The aim was a shortest interatomic distance of 4.325 Å for Ba (bcc), with a tolerance of 0.003 Å, reached by varying the shear strain ε_xy. All runs were done in the unnamed code at the PBE level. Runs were available for 0, +0.29, +0.57, +0.86, +1.14, +1.43, +1.71 and +2 %, and only for these.

The run at 0 % came first and yielded 4.351 Å. Next came +0.29 %, which gave 4.343 Å. It was chosen because the first run, made at an extreme setting, had given a value that was too high, leaving settings on one side only. From the last two runs, a linear estimate placed the target near +0.94 %. Since +0.86 % was the closest available setting, it was used, giving 4.326 Å. This was within the tolerance, and the search ended after three runs.